The question was which of 11 films with (001) faces had an electron affinity of 2.165 eV, within 0.100 eV. It was answered by PBEsol calculations in Quantum ESPRESSO, one candidate after another. For each candidate, the band gap from earlier calculations is given here.

```
candidate       crystal structure                    film  band gap (eV)
OsSe2(001)                      –  9 Å, Se at the surface          0.243
NaScSi2O6(001)               C2/c                  10.3 Å          2.416
ZrNF(001)                  P2_1/c                   5.3 Å          1.418
Si(001)                      C2/m        14.1 Å, H-capped          0.677
ZrHfO4(001)                  P2/c                   5.3 Å          3.784
PbSe(001)               rock salt                  12.3 Å          0.841
La2CdSnO6(001)             P2_1/c                   9.0 Å          1.914
ZrTiO4(001)                  C2/m                  12.9 Å          3.046
MgSiO3(001)                  C2/c                   7.4 Å          3.094
PbS(001)                rock salt                   8.8 Å          0.879
MgO(001)                rock salt                  10.5 Å          3.662
```

Earlier results for films with (001) faces showed that those with a larger band gap mostly had a smaller electron affinity. This guided the choice of candidates.

OsSe2(001) was taken as the first candidate. Its electron affinity was 4.573 eV. The result was above the target, and the next candidate was chosen with a larger band gap. This was ZrTiO4(001) (3.046 eV), which gave 5.245 eV. Against expectation from the band gap, the result for ZrTiO4(001) moved away from the target. The search continued with other candidates. To bring the value down, a larger band gap was needed. ZrHfO4(001), with a band gap of 3.784 eV, came next and gave 2.142 eV. This crystal met the target of 2.165 eV and was therefore the one sought.